Using PET-OMat-S in UPET 0.3.1, we search for the pressure at which the lattice parameter a of HfNb2N3 (P2/m) equals 5.49 Å to within 0.01 Å. We should keep in mind that runs are possible only at 0, 5, 10 and 15 GPa.

At 0 GPa, the first calculation gives a value of 5.52 Å. We know that pressure usually shortens the lattice parameters. With the current value too high, this points us toward 10 GPa, and the run there gives 5.45 Å. The straight line through the two most recent runs crosses the target at about 4.3 GPa. Taking the closest available setting, 5 GPa, we find 5.49 Å. That falls within the tolerance, so no further runs are needed, and the search is complete after three runs.